Using PBEsol in the unnamed code, we look for the pressure that brings the width of the top valence band of PbTiO3 (cubic perovskite) to 1.56 eV, within 0.02 eV. The runs are restricted to -2, -1, 0, 0.9, 2.1, 4.5, 9, 15, 22.5 and 30 GPa. No other settings can be used.

The search begins with a run at 9 GPa, giving 1.47 eV.

That falls short of the target. To find out which way to go, we add a run at 15 GPa, and it gives 1.56 eV.

The result lies within the tolerance, which ends the search after two runs.